The biaxial strain in the (010) plane at which the band gap of Ge2TeSe (Pmn2_1) attains 0.41 eV, to within 0.05 eV, is to be determined. For this purpose, calculations are carried out with r2SCAN+rVV10 using VASP 6.6.1. The settings open to calculation are restricted to -1.2, 0, +1.2 and +2.4 %.

The first run, at +1.2 %, gives 0.74 eV. The result lies above the target, and one run does not indicate the direction of change. A second run is therefore made at -1.2 %, giving 0.25 eV.

A straight line through the last two runs reaches the target at about -0.4 %. The nearest available setting is 0 %, which gives 0.50 eV. Neither -1.2 % nor 0 % gives a result within the tolerance, even though these two neighbouring settings bracket the target of 0.41 eV. The closer of the two is 0 %, with 0.50 eV. By linear interpolation, the target would be met at about -0.4 %.

A summary of every run described so far is provided below, with the runs listed in the order in which they were made.

```
strain (%)  band gap (eV)
1.2                  0.74
-1.2                 0.25
0                    0.50
```